Which biaxial strain in the (0001) plane brings WMoO4 (P-6m2) to the set band gap

Target: a band gap of 0.538 eV for WMoO4 (P-6m2), within 0.040 eV, to be reached by adjusting the biaxial strain in the (0001) plane. Runs use optB88-vdW in SIESTA. Calculations are available at -3, -2, -1 and 0 % and at no other settings.

Starting at -2 %: 0.877 eV. Too high. With one point the direction is unknown, so the next run is at 0 %, giving 0.430 eV. Target bracketed by -2 % and 0 %. Next run at -1 %, between them: 0.644 eV. The target of 0.538 eV is bracketed by -1 % and 0 %, adjacent settings whose results both fall outside the tolerance. The nearer one is -1 % (0.644 eV). By straight-line interpolation the target would be reached at about -0.5 %.